Question: which of 11 crystals of three elements has a minimum direct gap of 3.096 eV, within 0.200 eV? Minimum direct gap was calculated one candidate at a time with r2SCAN in GPAW. Geometries come from an earlier relaxation with PBE.

The mean atomic mass of each candidate is already known:

```
candidate        mean atomic mass (u)
Al2PCl (Pmn2_1)                 30.10
HfPbO3 (P4mm)                   86.74
AlGa3Sb4 (P3m1)                 90.40
Ga5InP6 (Cm)                    54.11
ScAl5N6 (R3)                    21.99
Al3BiO6 (R3)                    38.59
KNbO3 (R3m)                     36.00
ZrSiO4 (F-43m)                  30.55
MgSiN2 (I-42d)                  20.10
NaAuCl2 (P3m1)                  72.72
GaBP2 (R3m)                     35.62
```

For crystals of three elements, previous results show a trend: higher mean atomic mass, mostly smaller minimum direct gap. The choice of candidates follows it. ScAl5N6 first: 4.511 eV. Too high. Moving to a higher mean atomic mass, I ran Al3BiO6 (mean atomic mass 38.59 u) and got 3.196 eV. This crystal meets the target within the tolerance. Total: two runs.